The aim is to find the biaxial strain in the (001) plane at which Pt (fcc) has a density of 21.14 g/cm³ to within 0.01 g/cm³, using rev-vdW-DF2 in CP2K. Only -1.5, -1, -0.5 and 0 % can be used as settings for the runs.

The first run, at 0 %, gives 20.94 g/cm³.
Because stretching a crystal usually lowers its density, a result that is too low calls for a move towards −1 %. That run gives 21.06 g/cm³.
Linearly, the target should lie near −1.67 %. The closest setting available is −1.5 %, and it gives 21.13 g/cm³.
Close enough to 21.14 g/cm³, so the search is complete.